This page records a search for the biaxial strain in the (001) plane that brings the volume per atom of SrF2 (fluorite) to 14.71 Å³ (tolerance 0.02 Å³), using LDA as implemented in ABINIT 10.8.3. The available settings are limited to -2.25, -1.5, -0.75 and 0 %.

At 0 %, the initial calculation yields 15.10 Å³. The result up to this point is too high. Given that stretching a crystal usually gives it more volume, the setting -0.75 % is taken next, and it gives 14.97 Å³.

Fitting a straight line to the two most recent points suggests about -2.25 %. The closest setting that can be used is -2.25 %, where the result is 14.71 Å³. This value meets the target within the tolerance, and the search is therefore complete.

All of the runs discussed so far are collected in the table below, in chronological order.

```
strain (%)  volume per atom (Å³)
0                          15.10
-0.75                      14.97
-2.25                      14.71
```